Which of 11 titanium vacancies has a defect formation energy of 2.674 eV, within 0.200 eV? We calculate the defect formation energy one candidate at a time with PET-OMAD-S in UPET 0.3.1.

The table below gives the outward shift of the neighbours of each candidate, taken from earlier calculations.

| candidate | crystal structure | defect | mean outward shift of neighbours (Å) |
|---|---|---|---|
| TiNbCN | C2/m | Ti vacancy, cell of 31 atoms | 0.060 |
| TiW | P2_1/m | Ti vacancy, cell of 31 atoms | -0.027 |
| Ti3NbSi4 | Pmmm | Ti vacancy (site 3 of 3), cell of 31 atoms | -0.060 |
| TiTaNbN3 | P-6 | Ti vacancy, cell of 35 atoms | 0.079 |
| Ti5CN4 | C2/m | Ti vacancy (next to 1 C and 5 N), cell of 29 atoms | 0.060 |
| ZrHfTi4N6 | C2/m | Ti vacancy (site 1 of 2), cell of 23 atoms | 0.080 |
| Ti2GeC | P6_3/mmc | Ti vacancy, cell of 31 atoms | 0.072 |
| Ti2ZnSn | Pmmm | Ti vacancy, cell of 31 atoms | -0.034 |
| TiTaC2 | R-3m | Ti vacancy, cell of 27 atoms | 0.044 |
| ZrTiH2 | Pmmm | Ti vacancy, cell of 31 atoms | -0.076 |
| Zr2TiN3 | I4/mmm | Ti vacancy, cell of 29 atoms | 0.118 |

Previous results for titanium vacancies suggest that their defect formation energy mostly rises with the outward shift of the neighbours, being higher where the outward shift of the neighbours is larger. This relation guided which candidates were tried.

1. The first calculation, for the Ti vacancy in ZrTiH2, yields 2.068 eV.
2. The value falls short of the target, so the next candidate has a larger outward shift of the neighbours. This is the Ti vacancy in Ti2ZnSn, with -0.034 Å, and it gives 1.492 eV.
3. With the Ti vacancy in Ti2ZnSn, the result moves away from the target despite the rule of thumb, so the outward shift of the neighbours is not the only factor. The search goes on. Since the result lies below the target, we turn to a crystal with a larger outward shift of the neighbours, namely the Ti vacancy in TiTaC2 (0.044 Å), which yields 6.741 eV.
4. A linear estimate from the last two results places the target near an outward shift of the neighbours of -0.016 Å, so we take the Ti vacancy in TiW, the closest remaining candidate at -0.027 Å, which yields 2.781 eV.

This crystal therefore meets the target of 2.674 eV, which completes the search after four runs.